# Search over thickness of a film with (001) faces for the wanted minimum direct gap of CaS (rock salt)

The question for CaS (rock salt) is at which thickness of a film with (001) faces its minimum direct gap reaches 2.34 eV, within 0.01 eV. We are answering it with PBEsol calculations in GPAW. Only 5.6, 8.5, 11.3 and 14.1 Å are open to us as settings for the runs.

At 5.6 Å, the starting point, the result is 2.59 eV.
A value that is too high from the very end of the range narrows things down to one side. Our next run therefore used 11.3 Å, and it returned 2.33 eV.
That does it. At 11.3 Å the result is 2.33 eV, which meets the target of 2.34 eV, after two runs in total.